The share of Mg replaced by Zn that gives MgO (rock salt) a chosen mean nearest-neighbour distance

At what share of Mg replaced by Zn does the mean nearest-neighbour distance of MgO (rock salt) come to 2.1020 Å, within a tolerance of 0.0020 Å? Calculations with SevenNet-l3i5+D3(BJ) in SevenNet are used to find out. Calculations for this entry are available only at 0, 25, 50, 75 and 100 %.

The search begins at 25 %, where the result is 2.1175 Å. The value lies above the target. With only one point it is unclear in which direction to move, so the next run is at 0 %. It gives 2.1022 Å. This meets the target of 2.1020 Å within the tolerance, and the search is complete.